For Cu3AsS4 (Pmn2_1), the biaxial strain in the (001) plane was sought at which the volume per atom equalled 18.02 Å³ to within 0.04 Å³. All runs used PBEsol in VASP 6.6.1. Runs were possible only at -1.5, -0.75, 0, +0.75 and +1.5 %.

The starting point was 0 %. The result was 17.75 Å³. The last result was too low. The next setting, +0.75 %, was chosen on the side indicated by the fact that stretching a crystal usually gives it more volume. It gave 17.94 Å³. The result moved toward the target without reaching it. The search continued to +1.5 %, which gave 18.13 Å³. The search ended without a match. +0.75 % and +1.5 % were adjacent settings whose results bracketed 18.02 Å³, yet both fell outside the tolerance. +0.75 % came closest at 17.94 Å³, and a straight line between the two results reached the target at roughly +1.07 %.

A complete log of the runs, in order of execution, follows.

```
strain (%),volume per atom (Å³)
0,17.75
0.75,17.94
1.5,18.13
```